One candidate at a time, the effective electron mass of 15 crystals of space group P4/mmm is calculated with LAK in VASP until one lies within 0.020 mₑ of 0.210 mₑ. Relaxation of the crystal structures had been done beforehand with PBEsol. From earlier calculations, the band gaps of the candidates are as follows.

```
candidate   band gap (eV)
SrLi4Se2I2           2.50
Mg2HfTiO6            1.93
CaLi4Se2I2           2.91
Ca2TiSnO6            2.46
La2YAlO6             2.31
BaSr2Ti3O9           2.45
Sr2ZrHfO6            4.22
Sr2CaTi3O9           2.52
CaPb3Se2S2           0.82
Y2ScAlO6             2.96
CsSnI2Br             0.35
Mg2ZnCdO4            1.14
Li4PbSe2I2           1.36
BaLi4Se2I2           1.78
NaInICl              1.17
```

Among crystals of space group P4/mmm, a larger band gap has mostly gone with a larger effective electron mass in earlier results. The choice of candidates follows this trend.

The search opens with Sr2CaTi3O9, which gives 0.621 mₑ. Too high. Next comes CsSnI2Br, whose band gap is smaller, at 0.35 eV, and its result is 0.067 mₑ. The last two results, joined by a straight line, point to a band gap near 0.91 eV. Next is CaPb3Se2S2, whose band gap of 0.82 eV is closest, and it gives 0.196 mₑ. Its value matches the target of 0.210 mₑ within the tolerance, so the search ends here.